### Finding the strain along [100] under uniaxial stress that gives ZnWO4 (P2/c) the wanted maximum zone-centre phonon frequency without LO shift

The aim is to find the strain along [100] under uniaxial stress at which ZnWO4 (P2/c) reaches a maximum zone-centre phonon frequency without LO shift of 873.51 cm⁻¹, to within 0.50 cm⁻¹. We use PBEsol calculations, run in VASP 6.6.1. We can only run the calculation at -1.5, -0.75, 0, +0.75 and +1.5 %.

Our first run is at -1.5 % and gives 883.95 cm⁻¹. A first run at the outermost setting gave a value that was too high. The only way to go from there is toward the other end, so we tried 0 % next and got 879.10 cm⁻¹.

The linear estimate from the last two runs is about +1.73 %. The nearest setting we can use is +1.5 %, and it gives 873.41 cm⁻¹. This meets the target of 873.51 cm⁻¹ within the tolerance, so no further runs are needed.